### How the pressure controls the volume per atom of ScAlO3 (R32)

We want to know the pressure for which the volume per atom of ScAlO3 (R32) comes to 10.254 Å³ within 0.020 Å³. Calculations with revPBE, carried out in SIESTA, will tell us. Only 0, 2, 4 and 8 GPa are available as settings for the runs, and any answer must be chosen from among them.

As a starting point we take 0 GPa, and the result is 10.463 Å³. Since the value is too high and pressure lowers the volume per atom, there is no need to test settings on the other side. The next run, at 4 GPa, produces 10.248 Å³. The result is within the accepted tolerance, so we can stop.